# A target change in volume per atom among point defects in crystals that contain nitrogen

Which of the 9 point defects in crystals that contain nitrogen has a change in volume per atom of 4.67 %, within 0.09 %, is found by calculating candidates in turn with PET-OMAD-S in UPET. Previous calculations provide the distance to the site's neighbours of all candidates. They are collected in the following table.

<table>
<tr><th>candidate</th><th>crystal structure</th><th>defect</th><th>mean distance to neighbours (Å)</th></tr>
<tr><td>Zr2TaNbN4</td><td>Pmm2</td><td>Ti-doped, cell of 32 atoms</td><td>2.18</td></tr>
<tr><td>Zr2Hf2CN3</td><td>P3m1</td><td>Sn-doped, cell of 32 atoms</td><td>2.39</td></tr>
<tr><td>WN</td><td>wurtzite</td><td>O-doped, cell of 36 atoms</td><td>2.09</td></tr>
<tr><td>ScN</td><td>rock salt</td><td>3.7% Ti</td><td>2.15</td></tr>
<tr><td>TaNbN2</td><td>P-6m2</td><td>Hf-doped, cell of 36 atoms</td><td>2.25</td></tr>
<tr><td>Zn2SiGeN4</td><td>Pc</td><td>12.5% Al</td><td>1.92</td></tr>
<tr><td>ScInN2</td><td>P2/m</td><td>S-doped, cell of 24 atoms</td><td>2.47</td></tr>
<tr><td>In6AsN5</td><td>R3</td><td>8.33% Ti</td><td>1.97</td></tr>
<tr><td>ZrHf6N7</td><td>C2/m</td><td>7.14% C</td><td>2.24</td></tr>
</table>

For point defects in crystals that contain nitrogen, earlier results indicate that the change in volume per atom is mostly larger where the distance to the site's neighbours is larger. The choice of candidates follows this trend.

1. Sn-doped Zr2Hf2CN3 is calculated first and gives 1.28 %.
2. The value is below the target. The next candidate, S-doped ScInN2, has a larger distance to the site's neighbours of 2.47 Å and yields 4.66 %.

This is the crystal that was looked for. The search took two runs.